The question was at which strain along [0001] under uniaxial stress the minimum direct gap of AlGaIn2O6 (P-6m2) comes to 1.83 eV, within 0.01 eV. We answered it with PBE+D4 calculations in VASP. Before these calculations, the structures were relaxed with PBE, which is a different method. The accessible settings are restricted to 0, +1, +2 and +3 %.

The starting point was 0 %, which gave 1.96 eV.

Starting at the limit of the range, the first run gave too high a value. The remaining settings all lie on one side of it. Of these, +2 % comes next. Its run gives 1.87 eV.

A linear estimate from the last two runs places the target near +2.9 %. We used the nearest available setting, +3 %, and obtained 1.83 eV.

The run at +3 % gave 1.83 eV, which meets the target of 1.83 eV. The search took three runs.